Using PBEsol in Quantum ESPRESSO 7.5, we looked for the strain along [110] under uniaxial stress at which the mean nearest-neighbour distance of ZnSe (zinc blende) equals 2.4396 Å to within 0.0003 Å. Runs are only possible at the following settings: -2.4, -1.2, 0, +1.2 and +2.4 %.

A first run at 0 % comes out at 2.4381 Å. Our current value is too low. Physics points the way here: stretching a crystal usually moves its atoms apart. Following that, we moved to +1.2 % and obtained 2.4391 Å. Since the last run approached the target without reaching it, we move on to +2.4 % and obtain 2.4398 Å. The result is within the tolerance, which completes the search after three runs.